The question is which of 13 crystals that contain gallium has a density of states near the Fermi level of 0.296 states/eV per atom, within 0.010 states/eV per atom. The density of states near the Fermi level is calculated with PBE in GPAW 26.7.0 with local orbitals, one candidate at a time. The calculations used structures relaxed earlier with PBEsol. The candidates and their known mean atomic masses are as follows.

\begin{tabular}{lr}
\hline
candidate & mean atomic mass (u) \\
\hline
GaCuSe2 (I4\_1/amd) & 72.8 \\
AlGa2InSbAs3 (Pmm2) & 78.5 \\
AlGaAsN (Pmm2) & 46.4 \\
AlGaSbN (Pmm2) & 58.1 \\
GaCuSe2 (P4/mmm) & 72.8 \\
Al2Ga2SbN3 (Pm) & 44.6 \\
Zr2GaBi (Amm2) & 115.3 \\
GaInAsN (P3m1) & 68.4 \\
Al2Ga2AsN3 (Pm) & 38.8 \\
Ga2CO (P-6m2) & 41.9 \\
Ga2Sb2P3Cl3 (Pmm2) & 58.2 \\
GaBSbP3 (P3m1) & 49.2 \\
MgGaN (P4/nmm) & 36.0 \\
\hline
\end{tabular}

The choice of candidates relies on earlier results for crystals that contain gallium. There, the density of states near the Fermi level mostly rises with the mean atomic mass. Those with a higher mean atomic mass mostly have a higher density of states near the Fermi level.

The first calculation is for AlGaSbN. The result is 0.317 states/eV per atom. Too high. The next pick is AlGaAsN, whose mean atomic mass is lower, at 46.4 u. It gives 0.155 states/eV per atom. Too low. The next pick is GaBSbP3, whose mean atomic mass is higher, at 49.2 u. It gives 0.291 states/eV per atom. This is the crystal looked for. The search concludes.